I want to find, among 14 films with (11-20) faces, one with an electron affinity of 4.34 eV within 0.08 eV. Each candidate is calculated separately with LDA in GPAW 26.7.0. For each candidate I already know the band gap from earlier calculations:

```
candidate,crystal structure,film,band gap (eV)
Ge2SnTe2Se(11-20),P3m1,6.2 Å,0.30
ZnHgTeSe(11-20),R3m,8.5 Å,1.10
BaCuP(11-20),P6_3/mmc,8.2 Å,0.26
GaAlAs2(11-20),R3m,6.0 Å,0.20
SiGeSn2(11-20),R3m,"4.2 Å, H-capped",1.63
Na2BrCl(11-20),R-3m,15.9 Å,3.91
NaBiF4(11-20),R-3m,6.0 Å,3.70
In2SiS(11-20),R3m,4.3 Å,1.32
BP(11-20),wurtzite,9.5 Å,1.10
ZnCdPF(11-20),P-6m2,8.1 Å,0.87
HfSiC2(11-20),P3m1,10.0 Å,1.33
MgGeO3(11-20),R-3,9.8 Å,2.70
InAgAsI(11-20),R3m,4.3 Å,1.73
BeGeAs2(11-20),R3m,3.8 Å,0.86
```

In earlier results for films with (11-20) faces, the electron affinity is mostly smaller when the band gap is larger. This tells me which candidate to try.

I begin with SiGeSn2(11-20) and get an electron affinity of 3.47 eV.

Since that falls short, I pick Ge2SnTe2Se(11-20), with the smaller band gap of 0.30 eV. Its result is 4.48 eV.

To bring the value down I need a larger band gap, so I calculate BeGeAs2(11-20) (0.86 eV) and find 4.66 eV.

This is against the rule of thumb: BeGeAs2(11-20) lies further from the target. Other factors besides the band gap matter, so I keep searching. To bring the value down I need a larger band gap, so I calculate In2SiS(11-20) (1.32 eV) and find 4.04 eV.

The value is too low, so the next candidate is ZnCdPF(11-20), with a smaller band gap of 0.87 eV. It yields 4.52 eV.

The result is above the target. Next I try ZnHgTeSe(11-20), whose band gap is larger (1.10 eV), and obtain 4.32 eV.

The result is within the tolerance, so this is the crystal I wanted.